The aim was to identify which of 9 crystals that contain tungsten had a minimum direct gap of 0.904 eV within 0.020 eV. Candidates were calculated one after the other with PBE in GPAW 26.7.0. The crystal structures had been relaxed with PBE+D3(BJ) before these calculations.

The previously known mean atomic mass of the candidates is tabulated below.

\begin{tabular}{lrr}
\hline
candidate & structure & mean atomic mass (u) \\
\hline
WMoTeSe3 & Pmc2\_1 & 107.38 \\
W4Se5S3 & P3m1 & 102.20 \\
W4Se7S & Cm & 110.02 \\
WMoSe4 & C2/m & 99.28 \\
W3MoTe2Se6 & P3m1 & 114.71 \\
WSeS & P6\_3mc & 98.29 \\
WMoTe4 & C2/m & 131.70 \\
W2TeS3 & Pmn2\_1 & 98.58 \\
WMoS4 & C2/m & 68.01 \\
\hline
\end{tabular}

For crystals that contain tungsten, earlier results indicated that the minimum direct gap was mostly smaller when the mean atomic mass was higher. The choice of candidates followed this trend.

We began with WSeS, which gave 1.726 eV. The value lay above the target, and the search moved to a higher mean atomic mass. The candidate WMoTe4, with a mean atomic mass of 131.70 u, gave 0.906 eV. The search among crystals ended here, as this candidate matched the target within the tolerance.